Finding the biaxial strain in the (001) plane that gives W2MoSi6 (C222) the wanted density

To find out at which biaxial strain in the (001) plane the density of W2MoSi6 (C222) equals 8.40 g/cm³ within 0.01 g/cm³, a series of PBE runs was made in VASP. Keep in mind that results exist only at 0, +0.8, +1.6 and +2.4 %.

A first calculation at 0 % comes out at 8.58 g/cm³. So far the result is too high. We know that stretching a crystal usually lowers its density, so the search moves to +1.6 %. That run gives 8.40 g/cm³. This lands within the tolerance around the target of 8.40 g/cm³, so no further runs are needed.